The search covers 10 crystals that contain osmium. Sought: a density of 10.77 g/cm³ within 0.40 g/cm³, calculated with PBE in VASP, one candidate per run. Listed below, the mean atomic mass of every candidate, known beforehand.

\begin{tabular}{lr}
\hline
candidate & mean atomic mass (u) \\
\hline
GdOsS3 (P-6m2) & 88.7 \\
AlOs3 (Cu3Au type) & 149.4 \\
K3Os (Cu3Au type) & 76.9 \\
TiOs4Sb (F-43m) & 155.1 \\
Pd2Os (cubic Laves) & 134.4 \\
LiOs (Pmma) & 98.6 \\
Al3Os (I4/mmm) & 67.8 \\
Ti2Os (antifluorite) & 95.3 \\
OsO3 (Im-3m) & 59.6 \\
OsBi3 (Cu3Au type) & 204.3 \\
\hline
\end{tabular}

For crystals that contain osmium, mean atomic mass and density have mostly risen together in earlier results: a higher mean atomic mass, a higher density. Candidates are picked accordingly.

The first candidate, GdOsS3, gives 5.67 g/cm³. A higher mean atomic mass should raise the result. Candidate AlOs3 (149.4 u) gives 17.18 g/cm³. Straight-line estimate: mean atomic mass 115.6 u. Next: LiOs, at 98.6 u. Result 10.88 g/cm³. That matches the target within tolerance. The search ends with this crystal.